### Tuning the mean nearest-neighbour distance of Sb3O7F (Cmmm) through the biaxial strain in the (010) plane

We seek the biaxial strain in the (010) plane at which Sb3O7F (Cmmm) attains a mean nearest-neighbour distance of 1.994 Å, within 0.002 Å, using PET-OMat-S calculations in UPET. Calculations are, however, available only at -1, 0, +1 and +2 %, so the answer must be drawn from these settings alone.

We begin at 0 %, which gives 1.983 Å. Because stretching a crystal usually moves its atoms apart, a value that is too low indicates which side of the range to explore. The next run, at +1 %, yields 1.993 Å. With the target met to within the tolerance, nothing further is required.